We searched for the pressure that brings the lattice parameter b of Zn3Al2Pd3 (Pmm2) to 5.58 Å within 0.01 Å, calculating each setting with PBE in VASP. Calculations are available only at 0, 3, 6, 9 and 12 GPa, so the answer is limited to these settings.

The first run, at 0 GPa, gives 5.67 Å.

It is known that pressure usually shortens the lattice parameters. As the value so far is too high, the search turned to 6 GPa, where the result was 5.58 Å. That is close enough to the target, 5.58 Å, and the search stops here after two runs.